## The density of NiCu4 (C2/m) as a function of biaxial strain in the (100) plane

For NiCu4 (C2/m), the biaxial strain in the (100) plane is sought at which the density equals 9.63 g/cm³ to within 0.01 g/cm³. The calculations employ LDA and were run in VASP. The runs are restricted to -1, -0.5, 0, +0.5 and +1 %, and no other settings are available.

The initial run was made at +1 % and produced 9.59 g/cm³. The value obtained so far is too low. Since stretching a crystal usually lowers its density, the next run was made at 0 %, which gives 9.69 g/cm³. A straight line through the last two runs reaches the target at about +0.60 %. The nearest available setting is +0.5 %, which gave 9.64 g/cm³. This lies within the tolerance of the target, and the search is concluded after three runs.

All of the runs discussed in this section are collected below in chronological order.

| strain (%) | density (g/cm³) |
|---|---|
| 1 | 9.59 |
| 0 | 9.69 |
| 0.5 | 9.64 |